## Finding the strain along [0001] under uniaxial stress that gives AlInSbN (P3m1) a wanted density

For AlInSbN (P3m1), we search for the strain along [0001] under uniaxial stress that yields a density of 5.26 g/cm³, allowing a deviation of 0.01 g/cm³. Each trial is a calculation with PBE in GPAW 26.7.0. The calculations, however, can only be carried out at -2, -1, 0, +1 and +2 %, and at no other settings.

Starting at 0 %, we obtain 5.21 g/cm³. The result up to this point is too low. It is known that stretching a crystal usually lowers its density, so the setting has to be shifted accordingly, and with -2 % the calculation gives 5.26 g/cm³. The run at -2 % gives 5.26 g/cm³, which meets the target of 5.26 g/cm³. In total, two runs were needed.